Crystals that contain lithium selected by their electronic permittivity

Using PBEsol in VASP 6.6.1, we calculate the electronic permittivity of 10 crystals that contain lithium one at a time until one reaches 2.4, within 0.1. As a starting point, the following table gives the band gap of each candidate, taken from earlier calculations.

```json
[
  {"candidate": "Li2HF", "structure": "C2/m", "band gap (eV)": 4.833},
  {"candidate": "Li2TiO3", "structure": "Immm", "band gap (eV)": 2.109},
  {"candidate": "CsLi3F4", "structure": "Pm-3m", "band gap (eV)": 3.312},
  {"candidate": "LiLuF4", "structure": "I4_1/a", "band gap (eV)": 7.159},
  {"candidate": "Na7LiO4", "structure": "P-43m", "band gap (eV)": 2.149},
  {"candidate": "Na3LiI4", "structure": "Pm-3m", "band gap (eV)": 3.687},
  {"candidate": "Li2Ga2TeO3", "structure": "C2", "band gap (eV)": 1.881},
  {"candidate": "Li4HCl3", "structure": "Pm-3m", "band gap (eV)": 4.700},
  {"candidate": "NaLi2Y3S6", "structure": "C2/m", "band gap (eV)": 1.941},
  {"candidate": "Li2MgTa2O7", "structure": "I4/mmm", "band gap (eV)": 2.108}
]
```

Earlier results for crystals that contain lithium show that those with a larger band gap mostly have a lower electronic permittivity. This trend guides the choice among the candidates.

The search starts with Li4HCl3, whose electronic permittivity is found to be 3.2. Being above the target, this result leads us to Li2HF, which has a larger band gap of 4.833 eV. The calculation returns 2.8. This is too high, so a crystal with a larger band gap is chosen next: LiLuF4, with a band gap of 7.159 eV. It gives 2.4. Since this result falls within the tolerance, this is the crystal that was sought, found after three runs.